## Finding the biaxial strain in the (001) plane at which Li2CdSiO4 (C2/m) attains a chosen effective hole mass

I sought the biaxial strain in the (001) plane at which the effective hole mass of Li2CdSiO4 (C2/m) reaches 1.21 mₑ within 0.01 mₑ, using PBEsol calculations in VASP 6.6.1. Calculations can be carried out only at the following settings: -2.4, -1.2, 0 and +1.2 %.

The initial calculation at 0 % resulted in 1.28 mₑ. The result is too high, but one point cannot show the direction of change, so I added a run at -1.2 %. This gave 1.24 mₑ.

From a linear estimate through the last two points, the target should lie at roughly -2.1 %. I chose -2.4 % as the nearest available setting, which gave 1.22 mₑ. The result agrees with the target within the tolerance, and the search was complete after three runs.